Aim: find the biaxial strain in the (001) plane at which the volume per atom of Ti7NiSi8 (Pm) reaches 13.81 Å³, within 0.02 Å³. Calculations with PBEsol in VASP answer this. Runs are possible only at -2.25, -1.5, -0.75 and 0 %.

First run at 0 %. Result: 14.20 Å³.

The value is too high. We know that stretching a crystal usually gives it more volume. So we move to -0.75 %. The result is 14.08 Å³.

From the last two runs, a straight line puts the target at about -2.44 %. At -2.25 %, the closest setting, the run gives 13.82 Å³.

The result is close enough to the target. No further run is needed.